The goal is to find the biaxial strain in the (001) plane at which the in-plane stress of CrPO4 (Cmcm) comes to −9.7 GPa, give or take 0.9 GPa. The tool for this is MACE-MPA-0, run in MACE. Runs were possible at a fixed set of values, namely -3, -1.5, +1.5 and +3 %.

At +3 %, the first calculation yields 8.0 GPa. The value stands too high at this point. Because more stretching needs more tensile stress, the right move is clear. The search goes to −1.5 %. There it finds −4.6 GPa. A linear estimate from the last two runs puts the target near −3.3 %. We run at −3 %, the nearest setting. The result is −9.5 GPa. This meets the target closely enough, and the search ends.